This search looked among 10 crystals of space group Pm that contain nitrogen for one with a Young's modulus of 183.7 GPa, within 7.0 GPa, calculating one candidate after another with MACE-MPA-0 in MACE. Earlier calculations had already given the formation energy of every candidate. These values are listed below.

```json
[
  {"candidate": "Ta2VCN2", "formation energy (eV/atom)": -0.6517},
  {"candidate": "Y3Sc4InN8", "formation energy (eV/atom)": -1.5539},
  {"candidate": "Ti2Ta2CN", "formation energy (eV/atom)": -0.8733},
  {"candidate": "Al4Ga4As5N3", "formation energy (eV/atom)": -0.3737},
  {"candidate": "Ti2V2CN", "formation energy (eV/atom)": -0.8779},
  {"candidate": "Hf3Nb2Cr3N8", "formation energy (eV/atom)": -1.0591},
  {"candidate": "NbW2CN2", "formation energy (eV/atom)": -0.2964},
  {"candidate": "Ti2Nb2CN", "formation energy (eV/atom)": -0.8758},
  {"candidate": "Al6As4PN", "formation energy (eV/atom)": -0.5311},
  {"candidate": "Ta3Nb3CN5", "formation energy (eV/atom)": -0.8582}
]
```

The candidates were ordered using earlier results for crystals of space group Pm that contain nitrogen: in those, a higher formation energy mostly meant a lower Young's modulus. Hf3Nb2Cr3N8 came first and gave a Young's modulus of 238.6 GPa. Being too high, the result pointed to a higher formation energy. Ti2Ta2CN (−0.8733 eV/atom) was calculated next and gave 237.8 GPa. This was too high, so a crystal with a higher formation energy came next: Ta2VCN2, whose formation energy was −0.6517 eV/atom. It gave 184.1 GPa. The crystal sought had been found, after three runs.